My aim was to find a crystal among 10 films with (010) faces that contain silicon with a work function of 4.29 eV, allowing a deviation of 0.04 eV. Each candidate was calculated separately with LDA in VASP 6.6.1. The following table shows the mean nearest-neighbour distance of the candidates, as known from earlier calculations.

```
candidate	crystal structure	film	mean nearest-neighbour distance (Å)
TiSiGe(010)	Fdd2	10.7 Å	2.55
Co3NiSi2(010)	P2_1/m	7.3 Å	2.26
NiPdSiGe(010)	Pmc2_1	11.8 Å	2.33
Ti2Si3Ge(010)	–	8 Å, Ge at the surface	2.49
Ta2W3MoSi3(010)	–	9 Å, Mo at the surface	2.50
TiMoSi2(010)	P2_1/m	7.9 Å	2.45
Ti2AlSi3(010)	–	8 Å, Al at the surface	2.49
CoNiSiGe(010)	Pmc2_1	11.5 Å	2.24
CoNiSi2(010)	Pmn2_1	15.4 Å	2.24
PtSi(010)	Pnma	3.6 Å	2.42
```

My choice was guided by a trend in earlier results for films with (010) faces that contain silicon: those with a larger mean nearest-neighbour distance mostly have a smaller work function.

I began the search with CoNiSi2(010) and obtained 5.11 eV. Because the result was too high, I looked for a larger mean nearest-neighbour distance and chose Ta2W3MoSi3(010) at 2.50 Å. I got 4.41 eV. I drew a straight line through my last two results, which reaches the target at a mean nearest-neighbour distance of roughly 2.54 Å. I therefore chose TiSiGe(010), whose mean nearest-neighbour distance is 2.55 Å, and got 4.15 eV. In the end, the search gave no crystal in the range I needed. My results and the search rule placed the wanted mean nearest-neighbour distance between 2.50 Å and 2.55 Å, and none of the candidates still open to me has a value there. The nearest result I obtained belongs to Ta2W3MoSi3(010), with 4.41 eV.